# Progress report: searching crystals of space group Pmmn for a given refractive index

This search covers 11 crystals of space group Pmmn. The target is a refractive index of 2.01, with a tolerance of 0.05, and I calculate the candidates singly with PBEsol in VASP. Earlier calculations already provide the band gap of each candidate. I list these values here.

```json
[
  {"candidate": "MgPbS2", "band gap (eV)": 1.05},
  {"candidate": "MgZnO2", "band gap (eV)": 2.32},
  {"candidate": "CdPbS2", "band gap (eV)": 0.59},
  {"candidate": "MgCdO2", "band gap (eV)": 1.04},
  {"candidate": "ScInN2", "band gap (eV)": 1.72},
  {"candidate": "ZrHfO4", "band gap (eV)": 4.17},
  {"candidate": "LiAgCl2", "band gap (eV)": 2.04},
  {"candidate": "HfTiO4", "band gap (eV)": 2.25},
  {"candidate": "NaAgCl2", "band gap (eV)": 2.06},
  {"candidate": "Na4SeS", "band gap (eV)": 2.10},
  {"candidate": "ScGaN2", "band gap (eV)": 1.41}
]
```

Earlier results for crystals of space group Pmmn indicate that the refractive index tends to be lower when the band gap is larger, so I chose candidates with this in mind. The first calculation, for MgPbS2, gives 3.10. Above target, so the next candidate is MgZnO2, with a larger band gap of 2.32 eV. It gives 2.02. I therefore ended the search here, since this is the crystal I set out to find.